**The volume per atom of Al8Cu3Ir (C222) as a function of biaxial strain in the (001) plane**

The question here concerns Al8Cu3Ir (C222): for what biaxial strain in the (001) plane is its volume per atom equal to 15.051 Å³, within 0.020 Å³? I address it with r2SCAN, as implemented in VASP 6.6.1. Calculations are available only at the following settings: 0, +1, +2 and +3 %.

The first run, at 0 %, gives 14.753 Å³.

The value so far is too low. Since stretching a crystal usually gives it more volume, I move to +2 %, which gives 15.052 Å³. This meets the target of 15.051 Å³: at +2 %, the value is 15.052 Å³. The search took two runs.